For Al3InN4 (P3m1) I looked for the pressure that gives a change in volume per atom of −2.4 %, accepting a deviation of up to 0.2 %. The calculations were done with PET-OMat-S in UPET. I can run the calculation at 2, 4, 6 and 8 GPa and at no other setting.

The first run, at 8 GPa, gives −4.3 %. I began at one end of the available settings. The value was too low, so the only settings left to try were on one side, and I continued with 4 GPa. It gave −2.3 %. That meets the target within tolerance. I ended the search after two runs. By interpolation, the setting for exactly −2.4 % is close to 4.20 GPa.